## Finding the biaxial strain in the (001) plane that gives TiW4 (Fmmm) the right density

The aim here is to find the biaxial strain in the (001) plane at which the density of TiW4 (Fmmm) reaches 16.404 g/cm³, within 0.030 g/cm³. Calculations with EAM in LAMMPS 22 Jul 2025 provide the answer. Runs are available at -1.6, -0.8, 0, +0.8 and +1.6 % and at no other settings.

The search begins at 0 %, where the result is 16.067 g/cm³. It is known that stretching a crystal usually lowers its density. Since the value found so far is too low, the search shifts accordingly to −0.8 %, where the result is 16.232 g/cm³. On a linear estimate, the target lies at about −1.63 %. The nearest setting that can be used is −1.6 %, and it gives 16.402 g/cm³. This is within the tolerance of the target value, so no further runs are needed.